# Crystals that contain germanium: search for a crystal with the required Young's modulus

The task was to find which of 8 crystals that contain germanium has a Young's modulus of 274.7 GPa, within 3.0 GPa. The Young's modulus was calculated for one candidate at a time with PET-MAD-S 1.6 in UPET 0.3.1.

The mean nearest-neighbour distance of each candidate was already known from earlier calculations and is listed below.

| candidate | structure | mean nearest-neighbour distance (Å) |
|---|---|---|
| Cu2GeSe2S | Imm2 | 2.307 |
| Si3GeC2 | Cmc2_1 | 1.976 |
| ZrZn2Cu4GeS8 | Amm2 | 2.296 |
| GePb3 | P-4m2 | 2.830 |
| Ge5Pb3 | P3m1 | 2.593 |
| BaScGeF | P4/nmm | 2.713 |
| Si6Ge9Sn | P3m1 | 2.423 |
| Li4MgHg2Ge | R3m | 2.766 |

Previous results for crystals that contain germanium had shown that a larger mean nearest-neighbour distance was mostly accompanied by a lower Young's modulus, and the next pick was based on this.

ZrZn2Cu4GeS8 was calculated first. Its Young's modulus came out at 67.3 GPa. The value was below the target. Si3GeC2 followed, with a smaller mean nearest-neighbour distance of 1.976 Å, and yielded 276.5 GPa. This crystal fulfilled the target, 274.7 GPa, and the search ended after two runs.